The question is at which pressure the band gap of HgSiO3 (C2/m) reaches 0.425 eV, within 0.009 eV. I answered it with PBE calculations in VASP. Only the following settings are available for the runs: 0, 2, 4 and 6 GPa.

The run at 6 GPa is the starting point, and it yields 0.526 eV.
Too high on the first try, and that try was already at one end of the range. So the remaining candidates all lie on one side, and the next run uses 4 GPa, giving 0.488 eV.
A linear estimate from the last two runs says about 0.7 GPa. So the next run is at 0 GPa, the nearest available, giving 0.404 eV.
The results at 0 GPa and 4 GPa fall on either side of the target. A run at 2 GPa, between the two, gives 0.449 eV.
Between 0 GPa and 2 GPa the result passes through 0.425 eV, yet both land outside the tolerance. There is no setting in between to try. Of the two, 0 GPa comes closer, giving 0.404 eV. Interpolating linearly, the target would be reached at roughly 0.9 GPa.